The question addressed here was at which strain along [111] under uniaxial stress the mean nearest-neighbour distance of MnNi (CsCl type) would equal 2.487 Å to within 0.006 Å. It was answered with PBEsol calculations in VASP 6.6.1. The grid of settings comprised -4.5, -3, -1.5 and 0 % only.

The search began at -4.5 %, where the value was 2.374 Å.

The run so far had given a value that was too low. The next setting, -3 %, was taken on the side indicated because stretching a crystal usually moves its atoms apart. It yielded 2.411 Å.

A linear estimate from the last two runs placed the target near +0.1 %, so the next run was made at 0 %, the closest available setting. It gave 2.486 Å.

This lay close enough to the target of 2.487 Å, and the search stopped after three runs.